The target was a volume per atom of 35.9 Å³, with a tolerance of 0.8 Å³, and the candidates were 12 crystals of space group R3m. Each run used PBEsol in VASP 6.6.1 and covered a single candidate.

The table below listed the candidates with their mean atomic mass, which was known before the search began.

```
candidate     mean atomic mass (u)
CdSnBiSb                    140.47
AuBiAsCl                    129.08
CuGeBiSe                    106.03
Ti3Co8Mo                     59.25
CrPbTeS                     104.71
Sn4Se3S5                     72.67
Na2Li2SO                     17.99
SrZr2PbO6                    57.33
Al3GaSbAs3                   62.15
Zn2Hg2TeSe2S                106.19
Mg4Zn3CdTe8                  89.16
Sc2AlInN4                    35.97
```

The choice was guided by earlier results for crystals of space group R3m: among them, a higher mean atomic mass mostly came with a larger volume per atom.

The search started with Na2Li2SO. Its volume per atom was 15.3 Å³. The value lay below the target, so the search moved to a higher mean atomic mass. For Zn2Hg2TeSe2S, with 106.19 u, the calculation gave 26.0 Å³. Since the value was below the target, the search moved to a higher mean atomic mass with CdSnBiSb, at 140.47 u, which gave 35.6 Å³. With the value inside the tolerance around the target of 35.9 Å³, this crystal was the answer, found after three runs.